The aim is to find the biaxial strain in the (0001) plane for which NbMoN2 (P-3m1) has a volume per atom of 10.474 Å³, with a tolerance of 0.020 Å³. Each run is a calculation with PBE in VASP. Results can be looked up for the settings -0.8, 0, +0.8 and +1.6 %, but not for any intermediate setting.

We start at +0.8 %, which gives 10.598 Å³.

At this point the result is too high. It is known that stretching a crystal usually gives it more volume. The search therefore continues with -0.8 %, and the value becomes 10.341 Å³.

A straight line through the two latest points meets the target at roughly +0.03 %, so the next run is at the nearest available setting, 0 %. It yields 10.470 Å³.

The result lies within the tolerance, and no further runs are needed.